We screen 10 crystals of three elements for a longitudinal speed of sound of 4.347 km/s, allowing 0.100 km/s, with sequential PBE calculations in VASP.

Earlier calculations provide the mean nearest-neighbour distance of each candidate, listed in the following table.

\begin{tabular}{lr}
\hline
candidate & mean nearest-neighbour distance (Å) \\
\hline
Li8Se3S (Pm-3m) & 2.537 \\
SrPb3Se4 (Pm-3m) & 3.117 \\
MnPtAs (half-Heusler) & 2.602 \\
In5As2P3 (I-4m2) & 2.608 \\
Hf4CN3 (Pm-3m) & 2.281 \\
LiYTe2 (R3m) & 2.862 \\
BaCd3O4 (Pm-3m) & 2.524 \\
Al3Rh2Ru (P-3m1) & 2.591 \\
LaSn2Pb (P4/mmm) & 3.444 \\
Ga4AsP3 (P-43m) & 2.402 \\
\hline
\end{tabular}

The choice of candidates follows a trend seen in earlier results for crystals of three elements. In these, a larger mean nearest-neighbour distance usually comes with a lower longitudinal speed of sound.

LiYTe2 comes first, with a calculated longitudinal speed of sound of 2.442 km/s.

The value falls short of the target. We therefore choose Ga4AsP3, whose mean nearest-neighbour distance is smaller at 2.402 Å, and obtain 5.639 km/s.

A straight line through the last two results puts the target at a mean nearest-neighbour distance of about 2.588 Å. Of the remaining candidates, Al3Rh2Ru comes closest (2.591 Å) and gives 6.697 km/s.

Contrary to the rule of thumb, Al3Rh2Ru takes the value further from the target. The mean nearest-neighbour distance evidently does not decide the outcome alone, and the search goes on. A larger mean nearest-neighbour distance should lower the result, so we calculate In5As2P3, with 2.608 Å, and find 4.338 km/s.

This crystal fulfils the criterion, which concludes the search.